The strain along [11-20] under uniaxial stress that brings Bi5Sb3 (R3m) to a chosen transverse strain

The goal is to find the strain along [11-20] under uniaxial stress at which the transverse strain of Bi5Sb3 (R3m) comes to 0.27 %, give or take 0.06 %. The tool for this is PBE, run in CP2K 2026.2. The calculations could be run only at -1.6, -0.8, +0.8 and +1.6 %.

A first run at +0.8 % returns −0.30 %. The result is too low. Basic physics says that a crystal that is stretched in one direction usually shrinks across it. This makes −0.8 % the sensible next setting. It returns 0.29 %. That counts as a match for 0.27 %. The search stops after two runs. Interpolation between the runs suggests that −0.746 % would give exactly 0.27 %.